**Search over biaxial strain in the (010) plane for a given density of In3Pd5 (Pbam)**

The aim of this series of runs is to find the biaxial strain in the (010) plane at which the density of In3Pd5 (Pbam) reaches 10.478 g/cm³, within 0.010 g/cm³. Each run is a PBE calculation in VASP. Runs can be carried out at -1, -0.5, 0, +0.5 and +1 % and at no other settings.

The search begins at 0 %, where the result is 10.534 g/cm³.

The value so far was too high, and since stretching a crystal usually lowers its density, the search moved to +0.5 %, which gave 10.481 g/cm³.

As this lies within the tolerance of the target, the search ended at this point.